## Pressure as a control on the volume per atom of NbO (Pm-3m)

The aim here is to find the pressure at which NbO (Pm-3m) attains a volume per atom of 12.289 Å³, to within 0.010 Å³. The volume per atom is computed with PET-OMAD-S in UPET 0.3.1. Calculations are available only at the following settings: 0, 1.5, 3 and 6 GPa.

The search opens with a run at 6 GPa, which gives 11.994 Å³. The current value is too low, and the physics offers a clear guide here: pressure lowers the volume per atom. Following this, the search turns to 3 GPa, where the value is 12.136 Å³. The last two runs, joined by a straight line, point to roughly -0.2 GPa. At 0 GPa, the closest setting available, the value is 12.288 Å³. This meets the target of 12.289 Å³ within the tolerance, which concludes the search after three runs.

Taken together, the runs described above are shown in the table that follows, in the order they were completed.

```
pressure (GPa),volume per atom (Å³)
6,11.994
3,12.136
0,12.288
```